Searching crystals that contain strontium for a crystal with a wanted transverse speed of sound

Which of 8 crystals that contain strontium has a transverse speed of sound of 2.10 km/s, within 0.09 km/s? We calculate the transverse speed of sound one candidate at a time with PBEsol in Quantum ESPRESSO.

Earlier calculations give the volume per atom of each candidate, listed below.

```
candidate                  volume per atom (Å³)
SrAuO2 (P4/mmm)                          14.804
SrCa3O4 (Pm-3m)                          14.459
SrAgO2 (P4/mmm)                          14.530
Sr3AsBr3 (Pm-3m)                         33.688
SrMnO3 (cubic perovskite)                10.862
Ba2SrCl6 (P-62m)                         26.781
SrLa3 (Cu3Au type)                       37.280
SrMoO3 (cubic perovskite)                12.321
```

Among crystals that contain strontium, a larger volume per atom has mostly gone with a lower transverse speed of sound in earlier results. We use this to pick candidates.

The first candidate is SrMoO3, with a transverse speed of sound of 3.68 km/s. The result is above the target. Next is Ba2SrCl6, with a larger volume per atom of 26.781 Å³, giving 2.12 km/s. This crystal is the one we were looking for, and the search ends here after two runs.